This brief searches 9 crystals of space group Cmmm for one whose density is 3.781 g/cm³, to within 0.300 g/cm³. Each candidate is calculated in turn with PBE, using VASP. Already available for all candidates is the mean atomic mass, shown in the table.

| candidate | mean atomic mass (u) |
|---|---|
| MoS2 | 53.4 |
| WTeS4 | 73.3 |
| CuMo7 | 91.9 |
| Ge2N | 53.1 |
| TaN | 97.5 |
| TeO5 | 34.6 |
| HoHgF4 | 73.6 |
| GaIn2As3 | 87.4 |
| Hf3AlN4 | 77.3 |

Earlier results for crystals of space group Cmmm show that those with a higher mean atomic mass mostly have a higher density. This guides the choice of candidates.

1. First in line is MoS2, with a calculated value of 4.661 g/cm³.
2. Too high. A lower mean atomic mass should help, so Ge2N (53.1 u) comes next and yields 4.812 g/cm³.
3. Against expectation, Ge2N gives a value further from the target, so the mean atomic mass is only part of the picture. The search continues. To bring the value down, the search moves to a lower mean atomic mass. With 34.6 u, TeO5 is chosen, and it gives 3.709 g/cm³.

This crystal meets the target within the tolerance, which ends the search after three runs.